The question is this. Which of 9 crystals of space group Pm-3m has a shear modulus of 44.67 GPa, within 3.00 GPa? The shear modulus is calculated for one candidate at a time, with PET-OMat-S in UPET 0.3.1. The volume per atom of each candidate is known from earlier calculations. The values are listed below.

| candidate | volume per atom (Å³) |
|---|---|
| Al4As3P | 18.05 |
| Y3TlC | 23.81 |
| La3MnBr3 | 31.91 |
| Ni3NCl3 | 13.82 |
| Ni2CuSn | 13.43 |
| Ta3MoC4 | 11.03 |
| Re3SnC | 14.39 |
| Sc3InN | 17.89 |
| GaBi3Br3 | 33.36 |

Earlier results for crystals of space group Pm-3m show a pattern. Those with a larger volume per atom mostly have a lower shear modulus. This guides the choice of candidates.

The search starts with Sc3InN, which gives 83.41 GPa. The result lies above the target. We therefore turn to a crystal with a larger volume per atom: Al4As3P, at 18.05 Å³. Its value is 43.16 GPa. This is the crystal we were looking for.